Calculations with PET-OMat-S (UPET) were run on one candidate after the other to find which of 14 crystals of four elements has an elastic constant C12 of 239.60 GPa, with a tolerance of 8.00 GPa.

From earlier calculations, the mean nearest-neighbour distance is already known for every candidate. These values are collected below.

| candidate | mean nearest-neighbour distance (Å) |
|---|---|
| ZrSi5SnC5 (P3) | 2.00 |
| AlNi2PtIr4 (R-3m) | 2.53 |
| Ti3Pt3SiGe2 (P3m1) | 2.56 |
| Sn4Te2SeS (P4/mmm) | 3.10 |
| TaNb3Mo2C3 (P3m1) | 2.17 |
| CaTiB4C4 (P4/m) | 1.73 |
| Ba4HgSnS6 (P-3m1) | 3.07 |
| AlGa2P2N (P3m1) | 2.15 |
| BaZrPI (R3m) | 2.87 |
| LaCeFe2Ge2 (P4mm) | 2.60 |
| EuCdTeS (R3m) | 2.92 |
| Co6NiPdSi8 (R3) | 2.33 |
| Hf2Ti2VN5 (I4mm) | 2.12 |
| Zn4Hg4SeS7 (P3m1) | 2.45 |

Earlier results for crystals of four elements show that those with a larger mean nearest-neighbour distance mostly have a lower elastic constant C12. This trend guided the choice of candidates.

1. For LaCeFe2Ge2, the first candidate, the result is 45.64 GPa.
2. Below target. Next is CaTiB4C4, chosen for its smaller mean nearest-neighbour distance (1.73 Å), with the result 242.29 GPa.

Hence this crystal is the one being looked for, and no further candidates need to be examined.